The maximum zone-centre phonon frequency without LO shift of Sc2TeSe2 (single layer) and the biaxial strain in its plane needed to reach a given value

The question for Sc2TeSe2 (single layer) is this: at which biaxial strain in its plane does its maximum zone-centre phonon frequency without LO shift come to 275.1 cm⁻¹, within 1.0 cm⁻¹? Calculations with MACE-MPA-0+D3(BJ) in MACE will tell us. Here the choice is limited: a run can be performed at 0, +1.2, +2.4 and +3.6 %, and at no other setting.

At 0 %, the first calculation gives a value of 283.2 cm⁻¹. The first run was made at one end of the range of settings, and its value came out too high. Only settings on one side of it are left to try, so we turn next to +2.4 %, which gives 268.5 cm⁻¹. A straight line through the last two runs reaches the target at about +1.3 %. The nearest available setting is +1.2 %, which gives 275.7 cm⁻¹. That falls within the tolerance, so no further runs are needed, and the search is complete after three runs.

It is helpful to see the whole sequence at once, so the table below gives each run described above in the order in which it was carried out.

```
strain (%)  max. phonon at Γ, no LO shift (cm⁻¹)
0                                          283.2
2.4                                        268.5
1.2                                        275.7
```